To locate the thickness of a film with (110) faces that brings the ionisation energy of CaH2 (fluorite) to 2.88 eV (tolerance 0.03 eV), we carried out a series of PBEsol calculations with Quantum ESPRESSO 7.5. Calculations are available only at the following settings: 5.7, 11.4, 17.1 and 22.8 Å.

We began at 17.1 Å, which yields 2.67 eV.
The value falls short of the target. To establish the direction of change, a second calculation was performed at 22.8 Å, yielding 2.56 eV.
Since the last step increased the deviation, we turned to the other side, at 5.7 Å, which gives 3.12 eV.
The target lies between the results at 5.7 Å and 17.1 Å, so the next run was made at 11.4 Å. It gives 2.87 eV.
This lies within the tolerance of the target value, and the search therefore stops here.